This search varies the strain along [001] under uniaxial stress for CaSiO3 (cubic perovskite) until its band gap comes within 0.01 eV of 6.00 eV. Each run uses HSE06 in VASP. Runs are possible only at -4.5, -3, -1.5 and 0 %.

A run at 0 % opens the search with 5.83 eV. The first run sits at an end of the available range, and its value is too low. This leaves settings on one side only. The next run uses -1.5 % and gives 5.91 eV.

A straight line through the last two results puts the target at roughly -3.2 %. At -3 %, the nearest setting available, the value is 6.00 eV. This meets the target of 6.00 eV within the tolerance, and the search stops.